## Tuning the density of RbLaTiO4 (I4mm) through the biaxial strain in the (100) plane

Using PBEsol in VASP, we search for the biaxial strain in the (100) plane at which the density of RbLaTiO4 (I4mm) equals 5.05 g/cm³ to within 0.01 g/cm³. We should keep in mind that runs are possible only at -2.4, -1.6, -0.8 and 0 %.

The search opens with a run at -2.4 %, which gives 5.10 g/cm³. So far the result is too high. Physics tells us that stretching a crystal usually lowers its density, and following that hint we move to -0.8 %, where the value comes out at 4.98 g/cm³. A linear estimate from the last two runs places the target near -1.73 %. The nearest setting we can use is -1.6 %, and there the calculation gives 5.04 g/cm³. This meets the target of 5.05 g/cm³ within the tolerance, which brings the search to an end.